Biaxial strain in the (0001) plane needed for a given density in La2LuAlO6 (R-3)

For La2LuAlO6 (R-3), the aim is to locate the biaxial strain in the (0001) plane at which the density equals 7.48 g/cm³ within 0.01 g/cm³. The runs below were done with PBE in VASP. For this question the available runs cover -2.25, -1.5, -0.75 and 0 % only.

The first run, at 0 %, gives 7.41 g/cm³. The value so far is too low, and since stretching a crystal usually lowers its density, the next setting to try is -1.5 %, which gives 7.54 g/cm³. A linear estimate from the last two results puts the target near -0.81 %, so the next run is at -0.75 %, the closest setting available, and gives 7.48 g/cm³. The value is close enough to the target of 7.48 g/cm³, which ends the search after three runs.